### Screening crystals that contain tin for a target volume per atom

Among 13 crystals that contain tin, a crystal with a volume per atom of 12.816 Å³, within 0.800 Å³, is sought. Each candidate is calculated in turn with r2SCAN using VASP 6.6.1. Known values of mean atomic mass for all candidates are given below.

\begin{tabular}{lrr}
\hline
candidate & structure & mean atomic mass (u) \\
\hline
MoSn & P2\_13 & 107.33 \\
Hf2SiSnO8 & Pm & 52.65 \\
Si2Ge2SnC & Imm2 & 55.36 \\
CdSnP2 & P-4m2 & 73.27 \\
SiGe2Sn & R3m & 73.01 \\
SiGe2Sn4Pb & Pm & 106.92 \\
Mg2Zn2SiSnO8 & C2/m & 32.44 \\
Si2Ge3SnN8 & Pm & 36.06 \\
Ge2Sn6Te2Se5S & Pm & 96.23 \\
Ag2PdSn & Pmmn & 110.22 \\
Rb2SnPbF6 & P4/mmm & 61.08 \\
In2SnSe4 & I-4m2 & 94.89 \\
CdSnBiSb & I2\_12\_12\_1 & 140.47 \\
\hline
\end{tabular}

Earlier results for crystals that contain tin show that a higher mean atomic mass mostly comes with a larger volume per atom. This trend guides the choice of candidates.

First, In2SnSe4 is calculated. Its volume per atom is 26.356 Å³. Too high. Moving to a lower mean atomic mass, the next candidate is Si2Ge3SnN8 (36.06 u), with a result of 12.274 Å³. The search ends here, since this crystal meets the target within the tolerance.